Search for a target density of states near the Fermi level among crystals that contain iron

The search seeks, among 12 crystals that contain iron, one with a density of states near the Fermi level of 0.60 states/eV per atom to within 0.02 states/eV per atom, calculating each candidate in turn with PBEsol in GPAW 26.7.0. From earlier calculations, the candidates have the following mean nearest-neighbour distances.

```
candidate    structure  mean nearest-neighbour distance (Å)
FeNiBi2O6           R3                                 2.01
Fe3Co2Pd         P-3m1                                 2.43
FeSb         NiAs type                                 2.54
FeCo2Ni2Pt3       P4mm                                 2.55
FeNiBP              Pm                                 2.05
FeAu              R-3m                                 2.73
V3Fe             Fm-3m                                 2.50
Zr3Fe4Sb2        P-62m                                 2.48
VAlFe2         Heusler                                 2.45
BaFeCoAs2        I-4m2                                 2.51
Mn2FeO3          P-3m1                                 2.15
AlFeCo3Pd3       P-4m2                                 2.58
```

In earlier results for crystals that contain iron, those with a larger mean nearest-neighbour distance mostly showed a higher density of states near the Fermi level. Candidates are chosen with this in mind. FeNiBi2O6 is taken first and gives 0.49 states/eV per atom. To raise the result, FeNiBP, with a larger mean nearest-neighbour distance of 2.05 Å, is calculated next: 0.60 states/eV per atom. This crystal meets the criterion, and the search concludes after two runs.